At which strain along [0001] under uniaxial stress does the density of AlGa2N3 (P3m1) reach 5.213 g/cm³, within 0.004 g/cm³? This section answers the question with PBEsol calculations in VASP. Calculations are available at 0, +0.8, +1.6 and +2.4 % and at no other settings.

A first calculation at +0.8 % yields 5.185 g/cm³. At this point the value is too low. It is known that stretching a crystal usually lowers its density, so the search moves to 0 %. The result there is 5.212 g/cm³. After two runs, we have our answer: at 0 %, the value is 5.212 g/cm³.